The question is which of 13 crystals that contain chlorine reaches a density of 5.8 g/cm³ within 0.2 g/cm³. Each candidate gets its own PBE calculation in the unnamed code. The mean atomic mass is already known for every candidate and is listed below.

```
candidate    structure  mean atomic mass (u)
Bi2BrClO4       P4/mmm                    75
Sc3Cl2           P-3m1                    41
Si3Cl       Cu3Au type                    30
CuCl       zinc blende                    49
Be3CCl2          P-3m1                    18
Si3Cl2            P6mm                    31
Al5Cl2          P4/mmm                    29
LiCl               R3m                    21
NaCl             P-62m                    29
GeCl5            P-6m2                    42
ZrCl5           P6/mmm                    45
Ca3Cl2           P-3m1                    38
Zr4Cl            Pm-3m                    80
```

I rely on a trend seen in earlier results for crystals that contain chlorine: those with a higher mean atomic mass mostly have a higher density.

Starting with Al5Cl2, I obtain a density of 2.3 g/cm³.

That is too low, so I take a crystal with a higher mean atomic mass: Zr4Cl, with 80 u. It gives 5.9 g/cm³.

This is the crystal I was looking for.